We search 10 crystals that contain gallium for an effective electron mass of 0.15 mₑ, with a tolerance of 0.02 mₑ. Candidates are calculated one by one using LDA in CP2K.

The table below lists the band gap of each candidate from earlier calculations.

| candidate | structure | band gap (eV) |
|---|---|---|
| AlGaInN3 | Cm | 1.43 |
| MgAlGa3CdS8 | R3m | 1.39 |
| AlGa2BN4 | R3m | 2.88 |
| Al2GaBAs4 | Cm | 0.31 |
| AlGa2InSb4 | Pm | 0.30 |
| Al2GaCu3O6 | C2/m | 1.66 |
| ScAl2GaO6 | R3 | 4.56 |
| YGaCu2S4 | I-4 | 1.40 |
| Ga3AlAs4 | R3m | 0.67 |
| GaAgO2 | P6_3/mmc | 0.70 |

Earlier results for crystals that contain gallium suggest a rule. Those with a larger band gap mostly show a larger effective electron mass, and this steers the choice. The first candidate is MgAlGa3CdS8. Its effective electron mass comes out as 0.51 mₑ. This is too high, so the next candidate has a smaller band gap: AlGa2InSb4, with 0.30 eV. It gives 0.02 mₑ. A straight line through the last two results puts the target at a band gap of about 0.59 eV. Of those left, Ga3AlAs4 comes nearest (0.67 eV), and it gives 0.04 mₑ. The value is too low. GaAgO2, with a larger band gap of 0.70 eV, comes next and gives 0.34 mₑ. The search ends without a match. Based on the results so far and the search rule, the wanted crystal should have a band gap between 0.67 eV and 0.70 eV, but none of the untried candidates falls in that range. The closest result came from Ga3AlAs4, with 0.04 mₑ.